## Selecting a crystal by transverse speed of sound from crystals that contain gallium

Which of 13 crystals that contain gallium has a transverse speed of sound of 3.248 km/s, within 0.100 km/s? We calculate the transverse speed of sound for one candidate at a time with PET-MAD-S 1.6 in UPET 0.3.1. The following table gives the mean atomic mass of the candidates, known before the search.

```
candidate,structure,mean atomic mass (u)
Al4Ga2Sb5As,Cm,77.6
Ga6SbPSe4,C2/m,73.9
Ga6SbAs3N2,P3m1,66.1
YGa3N4,P-43m,44.3
Al6GaAs6P,Cm,50.9
GaB4N5,R3m,18.3
AlGa5As3P2N,Cm,56.4
Zn2GaPN4,I-4,35.9
Ga2InBi2P,P3m1,117.2
Al2Ga2SbAs3,R3m,67.5
GaAgTeSe,P3m1,96.0
Ga2SbAsN2,P3m1,60.7
Al3GaSb2As2,P3m1,68.0
```

The search draws on earlier results for crystals that contain gallium, which show that a higher mean atomic mass mostly comes with a lower transverse speed of sound.

A calculation on Al2Ga2SbAs3 opens the search and returns 2.839 km/s. Too low, so we turn to Ga2SbAsN2, whose mean atomic mass of 60.7 u is lower. It gives 2.057 km/s. The result for Ga2SbAsN2 increases the distance to the target, against expectation from its mean atomic mass. The search proceeds with other candidates. Since the value is too low, the next choice is YGa3N4, with a lower mean atomic mass of 44.3 u. The calculation returns 3.377 km/s. We next calculate Al6GaAs6P, whose mean atomic mass of 50.9 u lies nearest to the estimate of about 45.9 u from a straight line through the last two results. It gives 3.301 km/s. This crystal matches the target of 3.248 km/s, so no further candidate is needed.